At which pressure does the density of states near the Fermi level of Nb (bcc) come to 1.342 states/eV per atom, within 0.007 states/eV per atom? Calculations with r2SCAN, performed in the unnamed code, are used to answer this. Only the following settings can be evaluated: 0, 5, 10, 15 and 20 GPa.

At 0 GPa, the initial run gives 1.443 states/eV per atom. The first run used the setting at one end of the available range, and its result was too high. Only settings on one side therefore remain, and the next run uses 10 GPa. It gives 1.358 states/eV per atom. The change was in the correct direction but insufficient, so the search continues further to 20 GPa, where the value is 1.292 states/eV per atom. Since the target is bracketed by the runs at 10 GPa and 20 GPa, an intermediate setting of 15 GPa is chosen. The result is 1.323 states/eV per atom. The search ends without a setting that satisfies the tolerance. Between the adjacent settings 10 GPa and 15 GPa the result crosses 1.342 states/eV per atom, but neither value is close enough. Of the two, 10 GPa comes closest with 1.358 states/eV per atom. Interpolating linearly, the target would be reached at about 12.3 GPa.